At which pressure does the basal-plane Drude plasma energy of NbB2 (P6/mmm) reach 8.53 eV, within 0.01 eV? Calculations with PBE in Quantum ESPRESSO are used to find it. Runs are possible at 0, 2.5, 5 and 10 GPa only.

At 0 GPa, the result is 8.31 eV. Because the first run sat at the edge of the range and its value was too low, the search can only move in one direction. 5 GPa is next and yields 8.42 eV. A straight line through the last two runs reaches the target at about 10.0 GPa. The nearest available setting is 10 GPa, which gives 8.53 eV. This meets the target: 10 GPa gives 8.53 eV.

The table lists every run above in the order of execution.

| pressure (GPa) | basal-plane Drude plasma energy (eV) |
|---|---|
| 0 | 8.31 |
| 5 | 8.42 |
| 10 | 8.53 |